Among 14 crystals that contain fluorine, which has a band gap of 12.9 eV, within 0.3 eV? We calculate the band gap for one candidate after another with G0W0@PBE in VASP. The geometries used here come from an earlier relaxation with PBE. The mean atomic mass is already known for each candidate:

```
candidate                  mean atomic mass (u)
PbClF (P4/nmm)                             87.2
Rb2NaYF6 (Fm-3m)                           39.7
NaBiF4 (R-3m)                              51.3
BeF2 (P3_121)                              15.7
MgF2 (Imma)                                20.8
BaCaF4 (P4/mmm)                            42.2
Cs2NaBiF6 (Fm-3m)                          61.2
NaScF4 (R-3m)                              24.0
Cs4HI2F (Cmmm)                            100.7
CsRbClF (P4mm)                             68.2
ZnHF (half-Heusler)                        28.5
SrF2 (fluorite)                            41.9
CsCaF3 (cubic perovskite)                  46.0
BaZnNF (P4/nmm)                            58.9
```

For crystals that contain fluorine, earlier results indicate that the band gap is mostly smaller where the mean atomic mass is higher. The choice of candidates follows this trend.

The first run concerns Cs4HI2F and gives 4.9 eV. This is too low, so a crystal with a lower mean atomic mass is tried next: Rb2NaYF6, whose mean atomic mass is 39.7 u. It gives 10.0 eV. The result is below target, so a lower mean atomic mass is called for. BeF2 has 15.7 u and comes out at 12.8 eV. The search therefore ends with this crystal.